We have 9 crystals of space group F-43m that contain nitrogen and want one with an elastic constant C11 of 412 GPa, allowing 4 GPa. Calculations with PET-OMAD-S in UPET are made for one candidate at a time. Earlier calculations have already provided the mean nearest-neighbour distance for all candidates. They are collected in the following table.

| candidate | mean nearest-neighbour distance (Å) |
|---|---|
| Hf5SiN8 | 1.9954 |
| Si5PbN8 | 1.8663 |
| TiSn5N8 | 2.0673 |
| ZrSn5N8 | 2.1201 |
| ZrSi5N8 | 1.8605 |
| HfSi5N8 | 1.8592 |
| Zr5SiN8 | 2.0081 |
| Hf5GeN8 | 2.0382 |
| HfSn5N8 | 2.1129 |

Among crystals of space group F-43m that contain nitrogen, a larger mean nearest-neighbour distance has mostly gone together with a lower elastic constant C11 in earlier results, and this guides our choice.

Starting with Hf5SiN8, we obtain 356 GPa.

The result is below the target. We therefore try Si5PbN8, with a smaller mean nearest-neighbour distance of 1.8663 Å, and obtain 410 GPa.

The search is finished, since this crystal comes close enough to 412 GPa. It took two runs.